For NbC (zinc blende), we ask which strain along [111] under uniaxial stress gives a volume per atom of 14.125 Å³, with a tolerance of 0.007 Å³, and answer it with PBE runs in Quantum ESPRESSO. Runs can be performed at -0.75, 0, +0.75 and +1.5 %, but not at any intermediate setting.

We start at -0.75 %, which gives 14.106 Å³. The result so far is too low. Since stretching a crystal usually gives it more volume, we move to +0.75 %, which gives 14.174 Å³. A straight line through the last two runs reaches the target at about -0.33 %. The nearest available setting, 0 %, gives 14.139 Å³. Between the neighbouring settings -0.75 % and 0 % the result passes through 14.125 Å³, yet neither run falls within the tolerance. Of the two, 0 % is closer, giving 14.139 Å³. Interpolating linearly, we expect the target at roughly -0.32 %.